Calculations with PBEsol (VASP 6.6.1) are used to find the share of I replaced by Br that brings the mean nearest-neighbour distance of Na2ReI6 (single layer) to 2.6258 Å, within 0.0060 Å. Calculations are available only at the following settings: 0, 33.3, 50, 83.3 and 100 %.

An initial run at 33.3 % gives 2.7015 Å. Since the value is too high and its dependence on the setting is unknown, a second point at 0 % is calculated: 2.8169 Å.

The linear estimate is 55 %. The nearest setting, 50 %, is calculated next and gives 2.6748 Å. Taking the last two results as linear gives about 67 % for the target. The nearest available setting is 83.3 %, with 2.6225 Å. As this is within tolerance of the target value, no further runs are needed.